A target formation energy among crystals that contain ruthenium

Using r2SCAN in the unnamed plane-wave code, we go through 16 crystals that contain ruthenium one at a time, looking for a formation energy of -2.094 eV/atom within 0.100 eV/atom.

From earlier calculations we already know the mean nearest-neighbour distance of each candidate:

| candidate | mean nearest-neighbour distance (Å) |
|---|---|
| Pd2PtRuSi8 (Pmm2) | 2.4413 |
| AlCoCuRu (P4mm) | 2.4872 |
| ThLaRu6B4 (P6/mmm) | 2.3501 |
| Hf2RuC (P6_3/mmc) | 2.4045 |
| Ti2CuRu (P4/mmm) | 2.6488 |
| Ru4SiGe (P4/mmm) | 2.4274 |
| Al6CoRh2Ru3 (Cmmm) | 2.5435 |
| Ni2PdRuSi2Ge2 (Pm) | 2.3609 |
| Rh2Ru5 (C2/m) | 2.6522 |
| ThRu2Pb2 (I4/mmm) | 2.8149 |
| Ta2CuRu (P4mm) | 2.6515 |
| CuRu3 (P4/mmm) | 2.6315 |
| CuAgIrRu (P4mm) | 2.6332 |
| Al2CuRu3 (P4/mmm) | 2.5664 |
| Sr2ZrRuO6 (I4/m) | 2.1214 |
| Ba2ScRuO6 (Fm-3m) | 2.1617 |

The choice is guided by earlier results for crystals that contain ruthenium, in which those with a larger mean nearest-neighbour distance mostly have a higher formation energy. The first candidate is Rh2Ru5, and its formation energy comes out as 0.067 eV/atom. That is too high, so next we take a crystal with a smaller mean nearest-neighbour distance: Ba2ScRuO6, whose mean nearest-neighbour distance is 2.1617 Å. It gives -2.768 eV/atom. By a linear estimate, the target should sit at a mean nearest-neighbour distance near 2.2783 Å. So we try ThLaRu6B4, whose mean nearest-neighbour distance of 2.3501 Å is closest, and obtain -0.499 eV/atom. Let's close this search. Our rule and the runs so far tell us the right crystal should sit between 2.1617 Å and 2.3501 Å in mean nearest-neighbour distance. There is no remaining candidate in that interval. Of everything we computed, Ba2ScRuO6 came closest, with -2.768 eV/atom.